The aim here is to find the share of Mg replaced by Sb for which Mg2PN3 (Cmc2_1) has a lattice parameter c of 4.87 Å, to within 0.01 Å. Calculations were carried out with VASP at the vdW-DF2 level. Runs are available at 0, 6.25, 12.5 and 25 % and at no other settings.

The initial setting of 12.5 % results in 4.96 Å. The value exceeds the target. To establish the direction of change, we ran a second calculation at 25 %, which yields 5.09 Å. A straight line through the last two runs reaches the target at about 3.8 %. The nearest available setting is 6.25 %, which gives 4.93 Å. The last step went in the right direction but not far enough, so the next run was made further on, at 0 %. It gives 4.88 Å. This meets the target within the tolerance, and the search is therefore complete.